Target: a substitution energy of 1.2 eV, within 0.1 eV, among 12 silicon-doped crystals that contain nitrogen. Calculations are r2SCAN in VASP, one candidate per run. Here is the change in volume per atom of each candidate, as known from earlier work:

| candidate | crystal structure | defect | change in volume (%) |
|---|---|---|---|
| Zr2HfCN2 | P-3m1 | Si-doped, cell of 24 atoms | 4.2 |
| Al5BN6 | R3 | Si-doped, cell of 48 atoms | 2.0 |
| YScInN3 | I4mm | Si-doped, cell of 30 atoms | 6.4 |
| TaBiSN2 | P-6m2 | Si-doped, cell of 30 atoms | -1.7 |
| InN | wurtzite | Si-doped, cell of 36 atoms | 3.5 |
| TiMoCN | P3m1 | Si-doped, cell of 32 atoms | 3.6 |
| GaAlN2 | P3m1 | Si-doped, cell of 48 atoms | 0.3 |
| Al3AsPN | P3m1 | Si-doped, cell of 24 atoms | 0.8 |
| Ga2PN | P3m1 | Si-doped, cell of 32 atoms | 4.2 |
| Ga2In3N5 | R3m | Si-doped, cell of 30 atoms | 4.2 |
| CuCSN | P6_3mc | Si-doped, cell of 32 atoms | 1.4 |
| ScAlN2 | Cm | Si-doped, cell of 36 atoms | -1.6 |

For silicon-doped crystals that contain nitrogen, earlier results suggest that when the change in volume per atom is larger, the substitution energy is mostly higher as well. That guides my next pick. The first candidate is Si-doped TiMoCN, and its substitution energy comes out as 2.3 eV. To bring the value down I chose Si-doped Al5BN6, whose change in volume per atom of 2.0 % is smaller. Its result is 1.6 eV. The last two results point, along a straight line, to a change in volume per atom near 1.1 %. I ran Si-doped CuCSN, whose change in volume per atom is 1.4 %, and got 3.4 eV. The result for Si-doped CuCSN moved away from the target, against the rule of thumb, so the change in volume per atom is not all that counts. To bring the value down I chose Si-doped ScAlN2, whose change in volume per atom of -1.6 % is smaller. Its result is 1.2 eV. This is within tolerance, so the search ends here after four runs.